At which biaxial strain in the (100) plane does the minimum direct gap of Al3GaO6 (Cm) come to 3.76 eV, within 0.01 eV? We answer this with calculations using LDA in CP2K. The crystal structures stem from an earlier relaxation with PBE. The setup permits runs at -2, -1, 0, +1 and +2 %. No intermediate or further settings enter the calculation.

At 0 %, the first calculation yields 3.70 eV.
We are below the target and do not yet know the direction, so we probe -2 %. The result is 3.81 eV.
A straight line through the last two runs reaches the target at about -1.1 %. The nearest available setting is -1 %, and it gives 3.76 eV.
The value falls within the tolerance. We stop the search.

The table below lists all runs described above, in the order in which we make them.

```
strain (%)	minimum direct gap (eV)
0	3.70
-2	3.81
-1	3.76
```